**Finding the biaxial strain in the (001) plane that gives Ti2N (I4_1/amd) its wanted volume per atom**

The aim is to find the biaxial strain in the (001) plane at which Ti2N (I4_1/amd) attains a volume per atom of 12.163 Å³, to within 0.020 Å³. Calculations with PET-MAD-S 1.6 in UPET provide the answer. Only the settings -2.4, -1.6, -0.8 and 0 % enter the calculations, so the answer must come from among them.

The first run, at 0 %, gives 12.562 Å³. The value so far is too high. Since stretching a crystal usually gives it more volume, the search moves to -1.6 %, which gives 12.297 Å³. A linear estimate places the target at about -2.41 %. Taking the nearest available setting, -2.4 %, we obtain 12.163 Å³. With this result inside the tolerance, the search concludes.